Target: a mean nearest-neighbour distance of 1.98 Å (tolerance 0.01 Å) for Li2AlAgN2 (Pmn2_1), adjusted through the pressure. Method: PBE, VASP 6.6.1. Within this data set, the setting takes the values 0, 3, 6 and 12 GPa only.

The initial calculation at 0 GPa yields 2.00 Å. Because pressure usually brings the atoms closer together and the present value is too high, setting 6 GPa was taken next. It gave 1.96 Å.

Drawing a straight line through the last two points places the target at about 3.0 GPa. The run at 3 GPa, the nearest available setting, gives 1.98 Å. The result agrees with the target of 1.98 Å within the tolerance, so no further runs were made.